This entry searches 9 crystals of three elements for an elastic constant C12 of 45 GPa. A deviation of 4 GPa is accepted. Each candidate is calculated in turn with PET-OMAD-S+D3(BJ) in UPET.

Earlier calculations give the volume per atom of each candidate. The table lists these values.

```json
[
  {"candidate": "Si3GeO8", "structure": "R-3", "volume per atom (Å³)": 7.6},
  {"candidate": "CaAl2S4", "structure": "spinel", "volume per atom (Å³)": 20.1},
  {"candidate": "HfRhAs", "structure": "half-Heusler", "volume per atom (Å³)": 17.6},
  {"candidate": "HfSiC2", "structure": "P6_3mc", "volume per atom (Å³)": 12.8},
  {"candidate": "MgZnSe2", "structure": "P6_3mc", "volume per atom (Å³)": 23.4},
  {"candidate": "Ga6As5P", "structure": "P3m1", "volume per atom (Å³)": 21.5},
  {"candidate": "Zn2PBr", "structure": "R3m", "volume per atom (Å³)": 22.0},
  {"candidate": "Zn5TeS4", "structure": "R3m", "volume per atom (Å³)": 20.2},
  {"candidate": "MgZnSe2", "structure": "P3m1", "volume per atom (Å³)": 23.4}
]
```

This search draws on earlier results for crystals of three elements. In those, the elastic constant C12 was mostly lower when the volume per atom was larger. The next candidate is chosen accordingly. The calculation for Ga6As5P comes first. Its elastic constant C12 is 54 GPa. The value is too high. The search moves to a larger volume per atom. For Zn2PBr, with 22.0 Å³, the result is 52 GPa. The target is lower. Hence MgZnSe2 (P6_3mc) is tried, whose volume per atom is larger at 23.4 Å³. Its value is 47 GPa. With this result the search is complete after three runs. This crystal is the answer.